**Matching a required maximum zone-centre phonon frequency without LO shift within a set of crystals that contain nitrogen**

Aim: among 11 crystals that contain nitrogen, find one with a maximum zone-centre phonon frequency without LO shift of 416.83 cm⁻¹ (tolerance 20.00 cm⁻¹). Each candidate is calculated in turn with MACE-MPA-0, using MACE.

Before starting, the mean atomic mass of each crystal is available, as follows.

| candidate | structure | mean atomic mass (u) |
|---|---|---|
| HfWN | P3m1 | 125.4 |
| GeSn5N8 | Pm | 55.6 |
| LuY3Si6N8O6 | Cm | 34.1 |
| TiSiN2O | Cc | 24.0 |
| Ir2N | antifluorite | 132.8 |
| ZnGeN2 | R-3m | 41.5 |
| Sc2N | I4_1/amd | 34.6 |
| HfSi5N8 | I-4 | 30.8 |
| ZrMoN2 | R-3m | 53.8 |
| Sc3AlIn3N7 | Cm | 43.2 |
| LuSc6AlN8 | Pmm2 | 36.5 |

In earlier results for crystals that contain nitrogen, a lower maximum zone-centre phonon frequency without LO shift was mostly found together with a higher mean atomic mass. This steers the choice.

For HfSi5N8, taken first, the calculated maximum zone-centre phonon frequency without LO shift is 916.47 cm⁻¹. Result above target. Next candidate HfWN, whose mean atomic mass of 125.4 u is higher. It gives 398.28 cm⁻¹. Match found: this is the crystal that was looked for. Search closed.